**GaN (wurtzite): adjusting share of N replaced by As to reach a given maximum zone-centre vibration frequency**

The task in this entry is to find the share of N replaced by As at which the maximum zone-centre vibration frequency of GaN (wurtzite) comes to 667.01 cm⁻¹, with a tolerance of 20.00 cm⁻¹. I use PET-OMAD-S in UPET 0.3.1. Calculations can be done at 0, 33.3, 50, 83.3 and 100 % and at no other settings.

A first calculation at 83.3 % yields 521.83 cm⁻¹. That is too low, and one run does not show which way to go, so I make a second run at 50 %. It gives 571.47 cm⁻¹. I keep going the same way, to 0 %, since the last step did not go far enough. It yields 673.40 cm⁻¹. This meets the target of 667.01 cm⁻¹ within the tolerance, so no further run is needed.

Below, in order of execution, are all the runs covered in this entry.

```
share replaced (%)  max. vibration at Γ (cm⁻¹)
83.3                                    521.83
50                                      571.47
0                                       673.40
```